Screening crystals of space group C2/m by their formation energy

Here is our question. Which of 13 crystals of space group C2/m has a formation energy of −0.9651 eV/atom, within 0.0900 eV/atom? We calculate the formation energy for one candidate at a time, using PBEsol in Quantum ESPRESSO 7.5. Before we start, let us look at what is known. Earlier calculations provide the volume per atom of each candidate. The table lists them.

```
candidate  volume per atom (Å³)
Cd2Ge3                     20.3
Mg2ZnCdS4                  17.6
NaLiPd6                    14.7
MnCuO2                     11.3
Sr2RuSnO6                  12.6
Mg5ZnS6                    17.1
ScBiN2                     13.9
Sc6AlInN8                  11.0
NiPtRu2                    13.1
Mn5O8                      10.0
YTaO4                      15.0
Ni3Sn4                     17.4
Ti4V3N7                     8.9
```

Earlier results for crystals of space group C2/m show a trend. Those with a larger volume per atom mostly have a higher formation energy. We use this to guide our choice.

First we calculate Mn5O8. The result is −1.7372 eV/atom. This falls short of the target. Next we look for a larger volume per atom. We take Sr2RuSnO6, whose volume per atom is 12.6 Å³. It yields −2.0583 eV/atom. With Sr2RuSnO6, we got further from the target. The rule of thumb did not work here. Other things besides the volume per atom matter. The search goes on. Being below the target, this points to a crystal with a larger volume per atom, and Mg5ZnS6, at 17.1 Å³, yields −1.3333 eV/atom. A linear estimate from the last two results places the target near a volume per atom of 19.4 Å³. The closest remaining candidate is Cd2Ge3, at 20.3 Å³, giving 0.2166 eV/atom. By a straight line through the last two points, the target lies near 17.9 Å³ in volume per atom. Mg2ZnCdS4 (17.6 Å³) is nearest and gives −0.9952 eV/atom. This crystal is the one we wanted. The search ends after five runs.